Searching crystals of space group R-3m for a given Fermi velocity

Of 13 crystals of space group R-3m, one is sought whose Fermi velocity is 3.7 ×10⁵ m/s, within 0.2 ×10⁵ m/s. Runs use PBE in Quantum ESPRESSO, one candidate after another. Each candidate's mean atomic mass is known beforehand. The values are as follows.

```
candidate  mean atomic mass (u)
ZrMoN2                    53.80
HgSbSe2                  120.07
NbAl                      59.94
Hf2CN                     95.75
CoCu                      61.24
Cu2SeO                    55.52
VMnN2                     33.47
TiWC2                     63.93
TiMoC2                    41.96
MnCuSe2                   69.11
MgSiSb2                   73.98
TiTaN2                    64.21
ZrTaC2                    74.05
```

In earlier results for crystals of space group R-3m, the Fermi velocity was mostly higher where the mean atomic mass was higher. This rule, limited to crystals of space group R-3m, informs the selection.

First candidate: TiWC2. It gives 5.8 ×10⁵ m/s.

Too high. The next candidate should have a lower mean atomic mass, so VMnN2 (33.47 u) is tried. It gives 3.6 ×10⁵ m/s.

The crystal matches the target of 3.7 ×10⁵ m/s, so no further crystals need checking.